The question is which pressure brings the lattice parameter c of LaC2 (I4/mmm) to 6.56 Å, within 0.01 Å. Calculations with PET-OMat-S in UPET 0.3.1 answer it. Runs are possible only at 0, 4, 8 and 12 GPa.

First setting: 0 GPa. Result: 6.58 Å. The value so far is too high. It is known that pressure usually shortens the lattice parameters. This points to 4 GPa. The run there gave 6.52 Å. The search ends without a match. The target of 6.56 Å lies between the results for 0 GPa and 4 GPa. Both results fall outside the tolerance. 0 GPa comes closest, with 6.58 Å. Linear interpolation puts the target at about 1.3 GPa.